Matching a wanted minimum optical phonon frequency within crystals of space group R3m

Among 12 crystals of space group R3m, one with a minimum optical phonon frequency of 97 cm⁻¹, within 3 cm⁻¹, is sought. Calculations use MACE-MPA-0 in MACE, for one candidate at a time. For each candidate, the volume per atom is known from earlier work. The table collects these results.

| candidate | volume per atom (Å³) |
|---|---|
| Cu5Se2S3 | 19.2 |
| Mg3GaInO6 | 12.2 |
| HfTiNb2Si4 | 17.1 |
| ScBN2 | 10.2 |
| Ni2Pd2Rh3 | 13.7 |
| Zr4NiPt3Ge4 | 19.2 |
| InAlSb2 | 32.9 |
| VBC2 | 8.9 |
| Ge2Sn5Pb3 | 35.2 |
| Zr3Ti4N7 | 10.7 |
| YVNi2Sn2 | 19.5 |
| Si9Sn | 21.8 |

In earlier results for crystals of space group R3m, the volume per atom and the minimum optical phonon frequency mostly move in opposite directions. A larger volume per atom thus points to a lower minimum optical phonon frequency. This guides the choice.

For Si9Sn, the first candidate, the minimum optical phonon frequency is 55 cm⁻¹. Too low. The next candidate should have a smaller volume per atom. Mg3GaInO6, at 12.2 Å³, gives 59 cm⁻¹. The result is too low. We turn to a smaller volume per atom and choose VBC2 (8.9 Å³). It yields 98 cm⁻¹. This crystal meets the target of 97 cm⁻¹. No more candidates need testing.